# Picking a crystal by its minimum direct gap from crystals of space group R3

To find which of 8 crystals of space group R3 has a minimum direct gap of 5.89 eV, within 0.10 eV, we run G0W0@PBEsol calculations in VASP 6.6.1 on one candidate at a time. The structures used here come from an earlier relaxation with PBEsol, a different method. This table lists the known mean atomic mass of each candidate.

```
candidate,mean atomic mass (u)
Mg2ZrTiO6,28
Zn2SiSnO6,37
Mg2HfTiO6,37
ScGaIn2O6,44
AlGa4InP6,51
AlIn3O6,47
Al3InO6,29
Mg2TiSiO6,22
```

Earlier results for crystals of space group R3 show that those with a higher mean atomic mass mostly have a smaller minimum direct gap. We use this to guide the choice. Candidate one is AlIn3O6, and its minimum direct gap is 3.32 eV. Since the value is too low, the next candidate has a lower mean atomic mass: Al3InO6 with 29 u, giving 5.93 eV. That matches 5.89 eV closely enough, and we have found our crystal.